## Searching among crystals that contain sodium for a given density

The search concerns 15 crystals that contain sodium, and the goal is a density of 2.3 g/cm³, within 0.1 g/cm³. With PW91 in SIESTA, the candidates are calculated one at a time. Already available for all candidates is the mean atomic mass, listed in the following table.

```
candidate             mean atomic mass (u)
NaBr (rock salt)                      51.4
Na2Mg2SiSe (Pmm2)                     33.6
NaNbS2 (P6_3/mmc)                     45.0
NaScNb2O6 (P4/mmm)                    35.0
NaCd (Pmmn)                           67.7
NaLiS (half-Heusler)                  20.7
Na3P (P6_3/mmc)                       25.0
NaLiCu2Se2 (P4mm)                     52.5
Na2TaNbO6 (R3)                        41.6
Na3P (Fm-3m)                          25.0
NaNbO2 (R-3m)                         37.0
Na3CuCl4 (P-43m)                      34.3
Na2S (P6_3/mmc)                       26.0
Na3ClO (Pm-3m)                        24.1
Na2Mg2SeC (Pmm2)                      30.9
```

For crystals that contain sodium, earlier results link a higher mean atomic mass to a higher density in most cases. The choice of the next candidate follows this rule. The search starts with Na2S. Its density is 2.1 g/cm³. The result lies below the target. The next candidate therefore has a higher mean atomic mass, namely Na2Mg2SeC at 30.9 u, and gives 2.3 g/cm³. The crystal sought is therefore this one, found within the tolerance of the target after two runs.